### Finding the right pressure for the density of NbBiC2 (P6_3mc)

The goal is to find the pressure at which the density of NbBiC2 (P6_3mc) comes to 7.41 g/cm³, give or take 0.01 g/cm³. The tool for this is PBE+D3(BJ), run in VASP. Runs were possible at a fixed set of values, namely 0, 0.5, 1 and 2 GPa.

A first run at 0 GPa returns 7.34 g/cm³. The result is too low. Basic physics says that pressure raises the density. This makes 0.5 GPa the sensible next setting. It returns 7.41 g/cm³. The value falls within the tolerance. With two runs, the search is complete.